**Matching a wanted substitution energy among bismuth-doped crystals**

The task is to find, among 12 bismuth-doped crystals, a crystal whose substitution energy is 0.9 eV to within 0.1 eV. Each candidate is calculated in turn with PBE, using GPAW. Before starting, we gather the distance to the site's neighbours of each candidate from earlier calculations in the following table.

| candidate | crystal structure | defect | mean distance to neighbours (Å) |
|---|---|---|---|
| SnGeSiC | R3m | Bi-doped, cell of 32 atoms | 2.625 |
| SiGeS4 | I-4 | Bi-doped, cell of 30 atoms | 2.612 |
| Si5GeSnC5 | P3m1 | Bi-doped, cell of 48 atoms | 2.257 |
| PbSe | rock salt | Bi-doped, cell of 32 atoms | 3.033 |
| Sn2SeS3 | Ima2 | Bi-doped, cell of 24 atoms | 3.092 |
| Si7Sn | P-43m | Bi-doped, cell of 32 atoms | 2.734 |
| Si4Ge | Cm | Bi-doped, cell of 30 atoms | 2.677 |
| Si2GeSn | P3m1 | Bi-doped, cell of 32 atoms | 2.764 |
| AuPtSn4 | R-3m | Bi-doped, cell of 24 atoms | 3.192 |
| SnSe2 | I4_1/amd | Bi-doped, cell of 24 atoms | 2.902 |
| PbF2 | Pnma | Bi-doped, cell of 24 atoms | 2.421 |
| Zr4Pt3RuSi4 | Pm | Bi-doped, cell of 24 atoms | 2.861 |

We can guide the search with a trend seen in earlier results for bismuth-doped crystals: where the distance to the site's neighbours is larger, the substitution energy is mostly lower.

1. We start with Bi-doped Si5GeSnC5, whose substitution energy comes out as 4.8 eV.
2. Since we are above the target, the next candidate should have a larger distance to the site's neighbours. We choose Bi-doped Sn2SeS3, whose distance to the site's neighbours is 3.092 Å, and get 0.9 eV.

This matches the target of 0.9 eV, so the search stops after two runs.